At which share of Zn replaced by Cd does the mean nearest-neighbour distance of HgZnTe2 (Cm) reach 2.680 Å, within 0.006 Å? Calculations with Stillinger-Weber in LAMMPS 22 Jul 2025 are used to answer this question. Within this study, a crystal can be computed at 0, 33.3, 66.7 and 100 % only.

At 33.3 %, the starting point, the calculation returns 2.707 Å. Because the value is above the target and its trend is not yet known, the next run is placed at 66.7 %. It gives 2.736 Å. A linear estimate from the two most recent results points to roughly 2 %. The closest setting that can be used is 0 %, and it yields 2.682 Å. The value is acceptably close to 2.680 Å, and no further runs are required.